RuO2 (rutile): setting the volume per atom by means of biaxial strain in the (001) plane

The question addressed here is which biaxial strain in the (001) plane gives RuO2 (rutile) a volume per atom of 10.42 Å³, with a tolerance of 0.02 Å³. The answer is obtained from PBEsol calculations in VASP. The set of admissible settings is restricted to 0, +1, +2 and +3 %.

A first calculation is carried out at 0 %. It gives 10.29 Å³.

The present value is too low. As stretching a crystal usually gives it more volume, the appropriate next setting is +1 %. The calculation at this setting gives 10.41 Å³. This is sufficiently close to 10.42 Å³, and the search concludes at this point.